Matching a required mean nearest-neighbour distance within a set of crystals that contain silicon

Calculations with r2SCAN in the unnamed code were run on one candidate at a time to find which of 11 crystals that contain silicon had a mean nearest-neighbour distance of 1.59 Å, within 0.04 Å.

The table below gives the known mean atomic mass of each candidate.

\begin{tabular}{lr}
\hline
candidate & mean atomic mass (u) \\
\hline
CoPdSi (P-62m) & 64.5 \\
SiO2 (I4/mmm) & 20.0 \\
Zr4WSi5 (R-3m) & 68.9 \\
ZrTi2VSi6Ge2 (C222) & 46.0 \\
Si6Ge5C (P31m) & 45.3 \\
HfZn4SiO8 (I-4) & 42.6 \\
SiO2 (P2\_1/c) & 20.0 \\
Si2GeSn (Pm) & 61.9 \\
ZrTaIr2Si2 (Pmn2\_1) & 118.8 \\
SiGe3 (P3m1) & 61.5 \\
ZrTaMo2Si4 (Pmm2) & 72.1 \\
\hline
\end{tabular}

Candidates were picked using a trend seen in earlier results for crystals that contain silicon, where those with a higher mean atomic mass mostly showed a larger mean nearest-neighbour distance.

1. The first calculation, for ZrTaIr2Si2, gave 2.52 Å.
2. Since the last result exceeded the target, ZrTi2VSi6Ge2 was tried next, as its mean atomic mass of 46.0 u was lower. It gave 2.56 Å.
3. The result for ZrTi2VSi6Ge2 did not follow the rule of thumb and moved away from the target. Mean atomic mass was evidently not all that mattered, and further candidates were calculated. Since the last result exceeded the target, SiO2 (I4/mmm) was tried next, as its mean atomic mass of 20.0 u was lower. It gave 1.60 Å.

This crystal was accepted as the one sought, which ended the search.